**Screening crystals of four elements for a target effective electron mass**

Which of 10 crystals of four elements has an effective electron mass of 0.61 mₑ, within 0.02 mₑ? This was determined by calculating the effective electron mass of one candidate at a time in the unnamed code with PBE. Values of band gap known from earlier calculations are listed below for each candidate:

| candidate | structure | band gap (eV) |
|---|---|---|
| Ba2LaSbO6 | C2/m | 3.74 |
| K2TaSbO6 | P4/mmm | 0.39 |
| K4VSbO6 | P3 | 1.80 |
| Cd2Pb3Te3Se2 | Cm | 1.09 |
| MgSi2GeO7 | C2 | 3.73 |
| TaAlGe2O6 | P4/mmm | 1.27 |
| K2AlAgCl6 | Fm-3m | 2.19 |
| Al2CuAgSe4 | Pc | 0.82 |
| MgZnCd2S4 | Amm2 | 1.77 |
| Lu4NbGaO10 | Cc | 3.43 |

Since earlier results for crystals of four elements show that a larger effective electron mass is mostly found together with a larger band gap, the candidates were chosen accordingly.

The first candidate is K2TaSbO6, for which an effective electron mass of 0.22 mₑ is obtained. As the result is below the target, MgZnCd2S4 was chosen next for its larger band gap (1.77 eV). This gives 0.19 mₑ. Contrary to the rule of thumb, MgZnCd2S4 moved the result away from the target. Band gap alone does not decide the outcome, and the search goes on. As the result is below the target, Lu4NbGaO10 was chosen next for its larger band gap (3.43 eV). This gives 0.55 mₑ. The linear estimate based on the last two points gives a band gap of about 3.71 eV. Among the candidates not yet calculated, MgSi2GeO7 is closest at 3.73 eV. It gives 0.43 mₑ. The result for MgSi2GeO7 moved away from the target, against the rule of thumb, so band gap is evidently not all that matters. The search is continued. As the result is below the target, Ba2LaSbO6 was chosen next for its larger band gap (3.74 eV). This gives 0.60 mₑ. This crystal is thus the one that was sought, found after five runs.